The question is at which pressure the mean nearest-neighbour distance of Co4Si3Ge (R3) reaches 2.325 Å, within 0.001 Å, and PBE calculations in Quantum ESPRESSO 7.5 are used to find it. The calculations can only be done at 0, 2.5, 5 and 7.5 GPa, not at values in between.

A first calculation at 0 GPa comes out at 2.331 Å. Because pressure usually brings the atoms closer together, a result that is too high points toward 5 GPa. Running that setting gives 2.319 Å. From a straight line through the last two runs, the target should be met at around 2.5 GPa. The closest setting is 2.5 GPa, and it gives 2.325 Å. This is close enough to 2.325 Å: 2.5 GPa gives 2.325 Å, found in three runs.